Using r2SCAN in VASP, we searched for the pressure at which the band gap of Cu2HgSiS4 (I-42m) came to 0.78 eV, within 0.01 eV. Calculations could be done only for the settings 0, 2, 4, 6 and 8 GPa, and no values between or beyond these were available.

At 4 GPa, the first calculation gave 0.85 eV.

The value was above the target. Since one run could not show the direction, a second run was made at 6 GPa, which gave 0.90 eV.

A linear estimate based on the last two runs gave about 1.2 GPa. The run at the nearest available setting, 2 GPa, gave 0.78 eV.

This result was close enough to the target of 0.78 eV, and the search was stopped after three runs.